A search was undertaken among 12 crystals with the cubic perovskite structure that contain oxygen for a density of 7.4 g/cm³, within 0.1 g/cm³. Candidates are treated individually, with PBEsol in VASP 6.6.1.

Each candidate's mean atomic mass, known beforehand, is given in the following table.

```
candidate  mean atomic mass (u)
PbTiO3                       61
SrMoO3                       46
PrVO3                        48
LaGaO3                       51
NiBiO3                       63
SmAuO3                       79
RbWO3                        63
LaMnO3                       48
HfGeO3                       60
BaTiO3                       47
ScInO3                       42
LaInO3                       60
```

The choice among the candidates draws on earlier results for crystals with the cubic perovskite structure that contain oxygen, in which those with a higher mean atomic mass mostly also have a higher density.

The first candidate is PrVO3, whose density comes out as 7.2 g/cm³.

The result lies below the target. Accordingly, HfGeO3 was selected, whose mean atomic mass of 60 u is higher. Its calculation yielded 7.5 g/cm³.

As this agrees with the target of 7.4 g/cm³, the crystal in question is the one sought, found after two runs.